Among 11 crystals that contain gallium, one with a bulk modulus of 73 GPa is sought, within 6 GPa. The bulk modulus comes from PET-OMat-S runs in UPET 0.3.1, one candidate after the other.

Earlier calculations give the volume per atom of each candidate:

\begin{tabular}{lrr}
\hline
candidate & structure & volume per atom (Å³) \\
\hline
AlGa8InAs10 & P-4 & 24.334 \\
AlGaInAs3 & Pmm2 & 25.557 \\
Ga2SbAsP2 & Imm2 & 23.697 \\
Al2Ga2PN3 & Cm & 13.336 \\
GdGa2Cu & Cmmm & 19.081 \\
GaCu4AsO8 & I-4m2 & 11.604 \\
NbGaCo2 & P4/mmm & 13.095 \\
Mg6Zn2GaN & P4/mmm & 20.757 \\
ScAl2GaN4 & R-3m & 9.546 \\
Ga4SbAs2N & Pm & 21.567 \\
AlGaInP3 & P3m1 & 22.665 \\
\hline
\end{tabular}

In earlier results for crystals that contain gallium, volume per atom and bulk modulus mostly move in opposite directions. A candidate with a larger volume per atom is therefore expected to have a lower bulk modulus.

Al2Ga2PN3 comes first. Its bulk modulus is 131 GPa. The last result is too high. A larger volume per atom points to GdGa2Cu (19.081 Å³), which gives 77 GPa. After two runs, GdGa2Cu reaches the target with 77 GPa.